For AlGa3Sb2N2 (Cm), the question is which pressure gives a mean nearest-neighbour distance of 2.144 Å, with a tolerance of 0.001 Å. The runs use PBEsol in SIESTA 5.4.2. Calculations are available only at 0, 1.5, 3 and 4.5 GPa.

The calculation at 0 GPa, the first in the series, gives 2.152 Å.

The value found up to this point is too high. Pressure usually brings the atoms closer together, so the search moves to 3 GPa, where the result is 2.144 Å.

Since the value is now within the tolerance, no further runs are needed. The search took two runs in all.